The task here is to find the strain along [100] under uniaxial stress at which the band gap of ScInN2 (Pna2_1) comes to 2.002 eV, within 0.007 eV. We answer it by calculation with PBEsol in Quantum ESPRESSO 7.5. We are restricted to the settings -2.4, -1.2, 0, +1.2 and +2.4 %, since these are the only ones for which calculations can be run.

Starting at 0 %, we find 2.016 eV. Since the value is too high and a single run gives no direction, a further run follows at -2.4 %. It gives 2.039 eV.

Drawing a straight line through the last two results, we expect the target at about +1.5 %. The closest setting we can use is +1.2 %. It gives 1.980 eV. The search ends without a setting that meets the tolerance. The neighbouring settings 0 % and +1.2 % give results on either side of 2.002 eV, and of these 0 % comes closest, with 2.016 eV. Interpolating linearly between them places the target at about +0.5 %.